Tuning the volume per atom of AlGa3P4 (P-43m) by share of Ga replaced by B

Calculations with PET-OMAD-S+D3(BJ) in UPET were used to determine the share of Ga replaced by B for which AlGa3P4 (P-43m) reaches a volume per atom of 17.5 Å³, within 0.3 Å³. Calculations are available only at 0, 33.3, 66.7 and 100 %, so the answer is limited to these settings.

The search began at 0 %, where the value is 19.7 Å³. With the first run at an extreme setting giving too high a value, there was only one way to go, and 66.7 % was run next, giving 15.2 Å³. By a linear estimate from the last two results the target lies near 33 %, so the next run was at 33.3 %, the closest available, giving 17.3 Å³. With this the target of 17.5 Å³ is met within the tolerance, and the search is complete.